The aim is to find, among 10 crystals of space group I4mm, a crystal whose maximum atomic spin moment is 2.81 μB to within 0.04 μB. The maximum atomic spin moment was computed with PBEsol in Quantum ESPRESSO, one candidate at a time. Before these calculations, the structures were relaxed with a different method, PBE. For each candidate, the density of states near the Fermi level is already known from earlier calculations, as listed below.

\begin{tabular}{lr}
\hline
candidate & DOS within 0.2 eV of the Fermi level (states/eV per atom) \\
\hline
CoNiPd & 1.10 \\
Fe2Co2Au3 & 1.01 \\
CoNiCu & 0.92 \\
CoNiPt & 1.15 \\
CoPdPt & 0.96 \\
FeNi3Pt & 1.32 \\
CoCuPt & 0.92 \\
Fe2Co2Ni3 & 1.00 \\
FeCoPt & 0.96 \\
KLaMoO4 & 0.34 \\
\hline
\end{tabular}

For crystals of space group I4mm, earlier results indicate that the maximum atomic spin moment is mostly larger where the density of states near the Fermi level is higher. The choice of candidates follows this trend. For the first candidate, Fe2Co2Ni3, the calculation yields a maximum atomic spin moment of 2.60 μB. The result falls short of the target, which points to a crystal with a higher density of states near the Fermi level. For CoNiPd, with 1.10 states/eV per atom, the value is 1.95 μB. The rule of thumb fails for CoNiPd, whose result lies further from the target. The density of states near the Fermi level alone does not determine the outcome, so we proceed with further candidates. Since the result is too low, we moved to a higher density of states near the Fermi level and calculated FeNi3Pt (1.32 states/eV per atom), obtaining 2.79 μB. This crystal therefore meets the requirement, and no further candidates need to be calculated.